The search concerned AlBiO3 (R3m): at which biaxial strain in the (0001) plane would its volume per atom be 11.295 Å³, within 0.010 Å³? It was carried out with PBEsol in VASP. Calculations could be performed at 0, +0.5, +1 and +1.5 %, and at these settings alone.

The search began at 0 %, where the value came out at 11.099 Å³. The current result was too low. As stretching a crystal usually gives it more volume, the setting was moved to +1 %, where the value came out at 11.290 Å³. It fell within the tolerance, so the search stopped at this point.